Calculations with LDA+U in Quantum ESPRESSO are used to search 11 crystals that contain oxygen. The target is an effective hole mass of 0.4 mₑ, with a tolerance of 0.1 mₑ. One candidate is calculated at a time. The geometries were not relaxed with the same method. They had been relaxed with PBEsol in advance.

The table below gives the minimum direct gap of each candidate, taken from earlier calculations.

```
candidate           minimum direct gap (eV)
ZnCr2O4 (I4_1/amd)                      2.0
BaTi2SnO6 (Pmm2)                        1.6
ZrTiPb2O6 (P4/mmm)                      2.0
ScGaCu2O4 (P-3m1)                       2.4
TiSi2O6 (C2)                            4.5
BaZr2O5 (C2/m)                          3.3
GaInCu2O4 (P-3m1)                       1.7
ZrTiSn2O6 (P4/mmm)                      1.5
TiSnPb2O6 (P4mm)                        2.4
ScZnInO4 (R3m)                          2.0
LiZnPO4 (I-4)                           5.1
```

For crystals that contain oxygen, earlier results indicate that the minimum direct gap and the effective hole mass tend to rise together. This informs which candidate to try. The first candidate is ZnCr2O4. Its effective hole mass comes out as 2.0 mₑ. Too high. We move to a smaller minimum direct gap and select ZrTiSn2O6, with 1.5 eV. There the value is 0.3 mₑ. The result matches the target of 0.4 mₑ. This crystal is the one sought.